Using GPAW with PBE, we search for the pressure that brings the density of Nb (bcc) to 8.743 g/cm³ within 0.040 g/cm³. The accessible settings are restricted to 0, 4, 8 and 16 GPa.

We begin at 0 GPa and obtain 8.542 g/cm³.

The value is too low. Since pressure raises the density, the next setting is 4 GPa, which gives 8.733 g/cm³. The result lies within tolerance, so the search stops after two runs.